Calculations with PET-OMat-S in UPET locate the pressure that brings the lattice parameter a of Ga2In6Te7S (Amm2) to 6.944 Å, within 0.010 Å. Values exist only at 0, 1, 2 and 3 GPa, with no intermediate settings.

The search starts at 0 GPa, with 6.977 Å. The result is too high, and because pressure usually shortens the lattice parameters, the correction points toward 2 GPa. The run there gives 6.877 Å.

A straight line through the last two runs reaches the target at about 0.7 GPa, and the nearest available setting, 1 GPa, gives 6.924 Å. The target of 6.944 Å falls between the results of the neighbouring settings 0 GPa and 1 GPa, and the search ends without a setting that meets it. Linear interpolation suggests about 0.6 GPa. Of the two, 1 GPa is closer, with 6.924 Å.